Using the biaxial strain in the (001) plane to reach a given volume per atom for LiPN2 (I-42d)

Using VASP with optB88-vdW, we search for the biaxial strain in the (001) plane at which the volume per atom of LiPN2 (I-42d) equals 9.360 Å³ within 0.006 Å³. Calculations are possible at -1.5, -1, -0.5 and 0 %, but not at any setting in between.

Starting at 0 %, we obtain 9.400 Å³. At this stage the value is too high. We know that stretching a crystal usually gives it more volume, so we move to -1 % and obtain 9.319 Å³.

A linear estimate from the last two runs puts the target at about -0.49 %. The nearest setting we can use is -0.5 %, giving 9.360 Å³. The target of 9.360 Å³ is met within the tolerance, and the search ends here.